Screening crystals of space group P4/mmm by bulk modulus

Among 9 crystals of space group P4/mmm, one with a bulk modulus of 51.8 GPa, within 6.0 GPa, was sought. Candidates were calculated one after another with PBE in VASP. Earlier calculations had already given the mean nearest-neighbour distance for every candidate. These values are shown in the table.

| candidate | mean nearest-neighbour distance (Å) |
|---|---|
| GePbSe2 | 2.990 |
| NaLi2TlTe3 | 2.989 |
| ZrHfGe2 | 2.728 |
| HfGeN2 | 2.276 |
| NbAlCo2 | 2.523 |
| ZrTiGe2 | 2.676 |
| MgZnO2 | 2.145 |
| Ba2TaAlO6 | 2.153 |
| Li2MgAg | 2.898 |

The choice of candidates followed a trend seen in earlier results for crystals of space group P4/mmm: where the mean nearest-neighbour distance was larger, the bulk modulus was mostly lower.

First, HfGeN2 was calculated. Its bulk modulus came out as 190.0 GPa. Since the value exceeded the target, GePbSe2 was chosen for its larger mean nearest-neighbour distance of 2.990 Å. Its result was 51.9 GPa. It matched 51.8 GPa within the tolerance, which identified it as the crystal looked for. The search took two runs.